### Finding a crystal with a set maximum zone-centre phonon frequency without LO shift among crystals of three elements

Candidates: 10 crystals of three elements. Wanted: a maximum zone-centre phonon frequency without LO shift of 706.3 cm⁻¹, allowing 20.0 cm⁻¹. Each is calculated in turn with LDA in VASP. Earlier calculations already give the volume per atom of every candidate. Listed below.

| candidate | structure | volume per atom (Å³) |
|---|---|---|
| Ta2VN3 | P-6 | 10.34 |
| HfNF | half-Heusler | 10.81 |
| TiTaCo6 | P4/mmm | 10.95 |
| Si3Ge4Sn | Pmm2 | 22.64 |
| BaSn2Bi2 | P-3m1 | 34.81 |
| MgZn2Se3 | P3m1 | 22.89 |
| GaAlAs2 | P-4m2 | 22.30 |
| HgPbSe2 | P3m1 | 32.30 |
| Zr2SN2 | P6_3/mmc | 13.99 |
| Al2PdRu | P4/mmm | 13.29 |

Within crystals of three elements, earlier results suggest that a larger volume per atom mostly means a lower maximum zone-centre phonon frequency without LO shift. Candidates picked with that in mind.

First candidate: Zr2SN2, maximum zone-centre phonon frequency without LO shift 641.2 cm⁻¹.

Result below target. Next candidate TiTaCo6, whose volume per atom of 10.95 Å³ is smaller. It gives 292.9 cm⁻¹.

The result for TiTaCo6 moved away from the target, against the rule of thumb, so volume per atom is not all that counts. Carrying on. Going to a smaller volume per atom because the value is too low: Ta2VN3, volume per atom 10.34 Å³, result 714.6 cm⁻¹.

This crystal meets the target of 706.3 cm⁻¹. Search ended after three runs.